# Searching crystals that contain copper for a target maximum zone-centre phonon frequency without LO shift

I look among 16 crystals that contain copper for one with a maximum zone-centre phonon frequency without LO shift of 366.4 cm⁻¹ within 10.0 cm⁻¹, calculating each candidate in turn with r2SCAN in the unnamed code. The table gives the known mean atomic mass of each candidate.

```
candidate            mean atomic mass (u)
LiCuBrCl (P3m1)                     46.46
AlCuS2 (P6_3/mmc)                   38.66
LiCuIBr (P3m1)                      69.32
TiCu2 (P6/mmm)                      58.32
CuInS2 (R3m)                        60.62
Li3Cu (Cu3Au type)                  21.09
TiCu (R-3m)                         55.71
ZnAlCuSe3 (Cm)                      65.47
Cu3Sn (Pmmn)                        77.34
ZnCdCu2O4 (P4/mmm)                  46.11
Al2CuAsSe2 (I-4m2)                  58.40
CuS (P6_3mc)                        47.80
CuIrW2 (Pmm2)                      155.86
Al2CuRh (P4/mmm)                    55.10
Ga3Cu2 (P-3m1)                      67.25
Al3CuAs2Se2 (P-4m2)                 56.53
```

I chose candidates with this in mind: among crystals that contain copper, earlier results show that the maximum zone-centre phonon frequency without LO shift is mostly lower where the mean atomic mass is higher.

CuInS2 comes first, and its maximum zone-centre phonon frequency without LO shift is 343.1 cm⁻¹.

Since the value is below the target, I choose Al2CuRh, whose mean atomic mass is lower at 55.10 u. Its result is 375.6 cm⁻¹.

So this crystal is the one I was looking for, found after two runs.